This search concerns MnFe2Co8Ni (Cmm2): which biaxial strain in the (001) plane brings its mean nearest-neighbour distance to 2.439 Å, within 0.001 Å? Each run is a calculation with SevenNet-l3i5 in SevenNet 0.13.0. Runs can be carried out at the following settings only: -3.6, -2.4, -1.2 and 0 %.

Starting at 0 %, the result is 2.450 Å.

The value obtained is too high. Physically, stretching a crystal usually moves its atoms apart. The search accordingly proceeds to −2.4 %, with a result of 2.439 Å.

This value meets the tolerance, and no further runs are needed.